# Selecting a crystal by net spin moment per atom from crystals of space group P3m1

Of 14 crystals of space group P3m1, one is sought whose net spin moment per atom comes to 0.976 μB, within 0.050 μB. Each candidate is calculated in turn with LDA in SIESTA 5.4.2. Structural relaxation preceded these calculations and used PBE. Each candidate's density of states near the Fermi level, as found in earlier calculations, appears in the table below.

| candidate | DOS within 0.2 eV of the Fermi level (states/eV per atom) |
|---|---|
| Fe2Co3Ni | 1.23 |
| ZrTiCrN3 | 0.43 |
| Co2AgRh | 0.87 |
| CoNiCu | 1.13 |
| TiMoN2 | 0.44 |
| TiCrMoN3 | 0.49 |
| MgCd2CuO4 | 0.50 |
| MnCoTeSe | 1.03 |
| Co2AgRu | 1.00 |
| HfTiCrN3 | 0.42 |
| FeNiPt | 0.91 |
| TiWCN | 0.58 |
| TaCrN2 | 0.52 |
| Ti2TaCN2 | 0.83 |

The search is guided by a trend seen in earlier results for crystals of space group P3m1: where the density of states near the Fermi level is higher, the net spin moment per atom is mostly larger as well. Starting with Ti2TaCN2, the result is 0.000 μB. Too low, so the search moves to a higher density of states near the Fermi level. The choice is Fe2Co3Ni, with 1.23 states/eV per atom, which gives 1.737 μB. By a linear estimate, the target lies at a density of states near the Fermi level of about 1.05 states/eV per atom. The next candidate is MnCoTeSe, nearest at 1.03 states/eV per atom, with a result of 1.007 μB. This is the crystal that was looked for, and the search stops here.